## Searching films that contain sulfur for a given ionisation energy

Which of 8 films that contain sulfur has an ionisation energy of 5.665 eV, within 0.100 eV? The ionisation energy is calculated for one candidate at a time, with PBE+D3 in SIESTA. All geometries had been relaxed with PBEsol prior to the calculations reported here. Below, the band gap of each candidate is given as found in earlier calculations.

```
candidate	crystal structure	film	band gap (eV)
Mg5SeS4(11-20)	R3m	8.1 Å	3.21
MgZn3SeS3(010)	Cm	9.7 Å	2.90
LiCuS(101)	P4_2/mmc	12.7 Å	1.16
Mg2Cd2HgS5(11-20)	R3m	8.2 Å	2.07
Zn5Se2S3(11-20)	R3m	7.7 Å	2.81
ZnCd3Se2S2(11-20)	R3m	10.3 Å	1.75
Rb2S(010)	Pnma	10.1 Å	1.95
MgZn3HgS5(11-20)	R3m	5.8 Å	2.42
```

Within films that contain sulfur, those with a larger band gap have mostly shown a higher ionisation energy in earlier results, and this guides the search.

First in line is MgZn3HgS5(11-20), with a calculated value of 5.862 eV. This is too high, so a crystal with a smaller band gap is tried next: Mg2Cd2HgS5(11-20), whose band gap is 2.07 eV. It gives 5.848 eV. Too high. A smaller band gap should help, so Rb2S(010) (1.95 eV) comes next and yields 2.308 eV. No match was found. The expected band gap lies between 1.95 eV and 2.07 eV, based on the results collected and on the rule that steered the search. None of the candidates not yet tried falls inside this interval. The one that came closest was Mg2Cd2HgS5(11-20), with 5.848 eV.